## Which strain along [100] under uniaxial stress gives CoNiPt2Ge4 (Pm) the wanted transverse strain

PBEsol calculations in VASP are used to find the strain along [100] under uniaxial stress that gives CoNiPt2Ge4 (Pm) a transverse strain of 0.64 %. A result within 0.07 % counts as a match. The settings that can be computed are -1.6, -0.8, +0.8 and +1.6 %.

The search starts at +1.6 %. The result there is -0.65 %. So far the result is too low. Since a crystal that is stretched in one direction usually shrinks across it, the search moves to -0.8 %. The value there is 0.32 %. The last two points, joined by a straight line, meet the target at about -1.59 %. The closest setting on offer is -1.6 %. There the value is 0.66 %. This is within the tolerance of the target. The search ends.

Each run from the text above appears in the following table. Rows follow the order of the runs.

| strain (%) | transverse strain (%) |
|---|---|
| 1.6 | -0.65 |
| -0.8 | 0.32 |
| -1.6 | 0.66 |